We want to find the pressure at which GaInTe2 (I4/mcm) attains a lattice parameter c of 6.903 Å, to within 0.005 Å. This is done with a series of calculations using MACE-MPA-0 in MACE. Runs can be made at 0, 1, 2 and 4 GPa, but not at values in between or beyond these.

A first calculation at 4 GPa returns 6.793 Å.

The result up to this point is too low. It is known that pressure usually shortens the lattice parameters, so the setting has to be shifted accordingly, and with 2 GPa the calculation gives 6.836 Å.

If the last two results are joined by a straight line, the target falls at about -1.1 GPa. The closest setting on offer is 0 GPa, which gives 6.902 Å.

That is within the tolerance around the target of 6.903 Å, which brings the search to an end.